Among 14 crystals of space group Pmn2_1, we want one whose formation energy is −0.54 eV/atom, within 0.04 eV/atom. The formation energy comes from r2SCAN+rVV10 calculations in VASP 6.6.1, one crystal at a time.

Here is the volume per atom for each candidate, taken from earlier calculations.

| candidate | volume per atom (Å³) |
|---|---|
| Ge2SeS | 22.4 |
| WMoO6 | 12.3 |
| GePbSe2 | 26.4 |
| Sn2SeS | 26.0 |
| Ga2SbAs | 25.4 |
| In2AsP | 26.8 |
| TiCo2MoSi2 | 12.4 |
| HfCo2MoSi2 | 13.1 |
| Sn2TeSe | 29.9 |
| Ga2AsP | 21.3 |
| SnO | 18.9 |
| Pb2TeSe | 32.0 |
| Ge2TeSe | 26.2 |
| Al2AsP | 21.5 |

For crystals of space group Pmn2_1, earlier results show that a larger volume per atom mostly goes with a higher formation energy. We use this to pick the next candidate.

Candidate 1 is WMoO6. We get a formation energy of −2.18 eV/atom.

The value is below the target. So the next crystal should have a larger volume per atom. Pb2TeSe has 32.0 Å³, and it gives −0.56 eV/atom.

This is the crystal we were looking for.